Calculations with PET-MAD-S 1.6 in UPET are used to find the biaxial strain in the (001) plane at which the volume per atom of PbTiO3 (P4mm) comes to 12.892 Å³, within 0.020 Å³. Only the settings -1.6, -0.8, 0, +0.8 and +1.6 % are available for runs.

The search starts at 0 %, with a result of 13.071 Å³. This is too high. With only one run, the direction is not yet known, so a second run is made at +1.6 %. It gives 12.899 Å³. This is within the tolerance of the target, so the search ends after two runs.